Here is the question. At which pressure does the band gap of SrHfSnPbO6 (Pmmm) reach 4.58 eV, within 0.01 eV? We answer it with HSE06@PBE calculations in GPAW 26.7.0. One point on the geometry. The structures come from an earlier relaxation with PBE. There are runs at 0, 3, 6, 9 and 12 GPa. Those are the only settings we can use.

The search begins at 3 GPa, which gives 4.61 eV. The result is too high. We need a second point to see the trend. At 0 GPa we get 4.59 eV. That result falls inside the tolerance. The search ends here, with two runs in total.